## Finding the strain along [110] under uniaxial stress that gives RuSi (CsCl type) the wanted transverse strain

Goal: the strain along [110] under uniaxial stress that brings the transverse strain of RuSi (CsCl type) to 0.6 %, within 0.1 %. Each run is a calculation with PBEsol in VASP 6.6.1. The calculations can be set up at -1.5, -0.75, +0.75 and +1.5 %, and at no other settings.

The first run, at +0.75 %, gives −0.3 %. The value so far is too low. Since a crystal that is stretched in one direction usually shrinks across it, the next run moves to −0.75 %, which gives 0.3 %. A linear estimate from the last two points puts the target near −1.50 %. I run at −1.5 %, the closest setting, and get 0.6 %. The result is within the tolerance, so no further runs are needed. The search took three runs in total.

The runs described so far are listed below in the order in which they were done.

```
strain (%)  transverse strain (%)
0.75                         −0.3
−0.75                         0.3
−1.5                          0.6
```